# Locating a crystal with a specified mean nearest-neighbour distance among crystals that contain yttrium

Among 14 crystals that contain yttrium, a crystal with a mean nearest-neighbour distance of 2.51 Å, within 0.02 Å, was sought. Candidates were calculated one after another with PET-OMAD-S+D3(BJ) in UPET.

The mean atomic mass of each candidate was already known and is listed in the following table.

```
candidate             mean atomic mass (u)
YGa5N6 (P3m1)                           43
YSc2InN4 (Cmmm)                         44
Y3Sc2Al6InN12 (P31m)                    33
YScGaN3 (Imm2)                          41
YSc2GaN4 (R3m)                          38
Cs2NaYBr6 (Fm-3m)                       86
YN (rock salt)                          51
YSc4N5 (Immm)                           34
Y2Sc4InN7 (I4mm)                        41
Y4ScInN6 (Cm)                           50
YScAl2N4 (R-3m)                         30
Y2GaInO6 (P-6m2)                        46
YScInN3 (Imm2)                          48
KY2CuS4 (Cmcm)                          51
```

The choice was guided by earlier results for crystals that contain yttrium, in which a higher mean atomic mass mostly went with a larger mean nearest-neighbour distance. The first candidate was YScAl2N4, whose mean nearest-neighbour distance came out as 2.14 Å. The value fell short of the target, and Y4ScInN6, whose mean atomic mass of 50 u was higher, was calculated next. It gave 2.32 Å. This was too low, so a crystal with a higher mean atomic mass was tried next: KY2CuS4, with a mean atomic mass of 51 u. It gave 2.52 Å. This crystal therefore matched the target of 2.51 Å, and the search was complete after three runs.